Setting the surface energy of MgBeO2 (P3m1) by adjusting the thickness of a film with (11-20) faces

The surface energy of MgBeO2 (P3m1) should come to 0.585 J/m², within 0.020 J/m². Runs with PBEsol in VASP search for the thickness of a film with (11-20) faces that gives it. We can run at 4.5, 7.5, 10.5 and 13.5 Å only.

The search starts at 10.5 Å, which gives 0.623 J/m². That is too high, and one run does not show which way to go, so a second run follows at 4.5 Å: 0.944 J/m².

The last step moved away from the target, so the search turns to 13.5 Å, on the other side. It gives 0.582 J/m². With this result inside the tolerance, the search is complete.